Using PBE in the unnamed code, runs on SnO2 (rutile) are made at several values of pressure until the density comes to 6.55 g/cm³, within 0.02 g/cm³. No settings other than -2, -1, 0, 9 and 45 GPa could be computed in this series.

Starting at 0 GPa, the calculation yielded 6.63 g/cm³.

The present result is too high, and because pressure raises the density, the appropriate side of the range is clear. The next run, at -1 GPa, returned 6.59 g/cm³.

A linear estimate from the last two results places the target near -2.0 GPa. The run at -2 GPa, the closest setting available, gave 6.55 g/cm³.

The result agrees with the target of 6.55 g/cm³ within the tolerance, so no further runs are needed. The search took three runs.